Which of 8 crystals that contain cadmium has a refractive index at 193 nm of 1.266, within 0.030? We calculate the refractive index at 193 nm for one candidate at a time with mTASK in VASP. The structures used here come from an earlier relaxation with r2SCAN.

Earlier calculations give the band gap of every candidate. The values are listed below.

```
candidate,band gap (eV)
CdHg3S4 (Pm-3m),0.000
CdHgS2 (P4/mmm),0.000
CdGeP2 (P-4m2),0.620
CdSiP2 (P-4m2),1.294
Cd3HgS4 (Pm-3m),0.000
CdSnP2 (P-4m2),0.972
CdS (rock salt),1.373
CdPbP2 (P-4m2),0.000
```

In earlier results for crystals that contain cadmium, the band gap and the refractive index at 193 nm mostly rise together. A larger band gap points to a higher refractive index at 193 nm. This guides the search. The search begins with CdGeP2, which gives 2.143. Too high. We pick a candidate with a smaller band gap, CdHg3S4 (0.000 eV). The result is 1.261. This is the crystal the search looked for.